For CaF2 (fluorite), which pressure gives a lattice parameter a of 5.186 Å, within 0.010 Å? We answer this with calculations in VASP, using PBEsol. Runs are possible at 0, 4, 8 and 16 GPa and at no other settings.

Starting at 0 GPa, we obtain 5.427 Å.

So far the result is too high. Given that pressure usually shortens the lattice parameters, the setting on the side indicated is 8 GPa, and it yields 5.290 Å.

A linear estimate from the last two runs puts the target at roughly 14.1 GPa. We therefore run at 16 GPa, the closest available setting, and obtain 5.189 Å.

This is within the tolerance of the target, and the search is complete.